## A wanted electron affinity among films that contain oxygen: search notes

Among 9 films that contain oxygen, I want the one whose electron affinity comes to 4.964 eV within 0.200 eV. The electron affinity is calculated with LAK in VASP, candidate by candidate. Structure relaxation was done earlier, with LDA.

I collect the band gap of each candidate from earlier calculations in the table below.

```
candidate      crystal structure                    film  band gap (eV)
Ta2O5(001)                  C2/m                  13.8 Å            2.8
Ge3Se2O4(101)                  –  7 Å, Se at the surface            1.2
NaCNO(11-20)                 R3m                   5.2 Å            4.9
Ge3S2O4(101)                   –   7 Å, S at the surface            1.7
TaNO(001)                 P2_1/c                  10.1 Å            2.3
GeO2(101)                      –   7 Å, O at the surface            1.9
HfSnO4(100)                 Cmmm                  13.4 Å            2.2
ZrSi3O8(100)                Cmmm                   8.9 Å            2.7
CaZrO3(11-20)               P3m1                   7.1 Å            3.9
```

I go by a trend from earlier results for films that contain oxygen: the ones with a larger band gap mostly have a smaller electron affinity.

First candidate: ZrSi3O8(100). Its electron affinity comes out as 4.349 eV. Since the value is too low, I pick TaNO(001), whose band gap is smaller at 2.3 eV. Result: 4.919 eV. This is the crystal sought. Search finished after two runs.